One candidate at a time, calculations with PBEsol in GPAW 26.7.0 determine the substitution energy until one of 14 point defects in crystals that contain oxygen gives 2.26 eV within 0.30 eV.

The following table gives the distance to the site's neighbours of each candidate from earlier calculations.

```
candidate,crystal structure,defect,mean distance to neighbours (Å)
HfGeO4,Pmn2_1,"V-doped, cell of 24 atoms",1.948
ZrHfGe2O8,I-4m2,"Al-doped, cell of 36 atoms",1.757
Zn2Co3O8,P6_3mc,"Cu-doped, cell of 26 atoms",1.914
GeO2,P4_2/mnm,"Bi-doped, cell of 24 atoms",2.125
ZrTi3O8,C222,"Ta-doped, cell of 36 atoms",1.978
TiO2,P4_2/mnm,"Si-doped, cell of 24 atoms",1.828
W3MoO12,Pmm2,"Nb-doped, cell of 32 atoms",1.921
HfSiO4,I4_1/amd,"Ag-doped, cell of 36 atoms",2.298
ZrO2,Ccce,"Bi-doped, +2% biaxial strain in the (110) plane, cell of 24 atoms",2.206
SiGeSn2O8,C2,"Sb-doped, cell of 24 atoms",1.987
ScTa2AlO8,Imm2,"Nb-doped, cell of 36 atoms",1.991
La2O3,P6/mmm,"N-doped, +2% biaxial strain in the (0001) plane, cell of 30 atoms",2.518
Cu2O,Pn-3m,"N-doped, cell of 24 atoms",1.800
Mg3Zn5O8,Pm,"F-doped, cell of 32 atoms",2.171
```

In earlier results for point defects in crystals that contain oxygen, the substitution energy is mostly higher when the distance to the site's neighbours is larger. The candidates are chosen with this in mind.

Starting with Bi-doped ZrO2, the search obtains 7.95 eV. The result exceeds the target. The search moves to a smaller distance to the site's neighbours and takes Cu-doped Zn2Co3O8 (1.914 Å), which gives 2.08 eV. This matches the target of 2.26 eV, and the search ends after two runs.